We're looking through 9 crystals of space group P4/nmm for a longitudinal speed of sound of 5.09 km/s, with a tolerance of 0.10 km/s. The longitudinal speed of sound of each candidate is calculated with PBEsol in the unnamed plane-wave code as we go. From earlier calculations we already know the volume per atom of each candidate:

\begin{tabular}{lr}
\hline
candidate & volume per atom (Å³) \\
\hline
Ta2Ni3 & 13.293 \\
ZrTiC2 & 11.419 \\
TaNbAl6 & 15.618 \\
HfTiC2 & 11.144 \\
ThSeO & 18.603 \\
In2SeS & 23.171 \\
NbMo & 16.316 \\
ZrTiCu & 16.799 \\
NaZnP & 18.335 \\
\hline
\end{tabular}

Going by earlier results for crystals of space group P4/nmm, those whose volume per atom is larger mostly have a longitudinal speed of sound that is lower. That steers the next pick.

Starting with HfTiC2, we get a longitudinal speed of sound of 7.30 km/s.

The result exceeds the target, and the search turns to a larger volume per atom. The choice is ZrTiCu, at 16.799 Å³, which yields 5.16 km/s.

So this is the crystal we were looking for.